# Required biaxial strain in the (0001) plane for a target mean nearest-neighbour distance in AlInSbP (R3m)

We need the biaxial strain in the (0001) plane that brings the mean nearest-neighbour distance of AlInSbP (R3m) to 2.554 Å, within 0.003 Å. Runs are made with PBEsol in VASP 6.6.1. The run grid is fixed at -2.4, -1.2, 0, +1.2 and +2.4 %. Points between these settings cannot be run.

First run, at +1.2 %: 2.568 Å. The value so far is too high. Since stretching a crystal usually moves its atoms apart, the next setting is 0 %. It gives 2.555 Å. The target was 2.554 Å. This result is within the tolerance, so the search stops.